### Finding the pressure that gives SnS2 (P6_3mc) a target reflectance at 589 nm

The search looks for the pressure that brings the reflectance at 589 nm of SnS2 (P6_3mc) to 29.27 % within 0.20 %, using r2SCAN+rVV10 calculations in VASP 6.6.1. Runs are possible only at 0, 2, 4, 6 and 8 GPa.

Starting at 0 GPa, the result is 25.90 %.

The first run used an end of the available range and gave a value below the target. Only settings on one side remain, so 4 GPa is run next. It gives 28.59 %.

Not far enough yet. The run at 6 GPa, further in the same direction, gives 29.33 %.

This is within the tolerance, so the search ends.

By interpolation, the setting for exactly 29.27 % is about 5.84 GPa.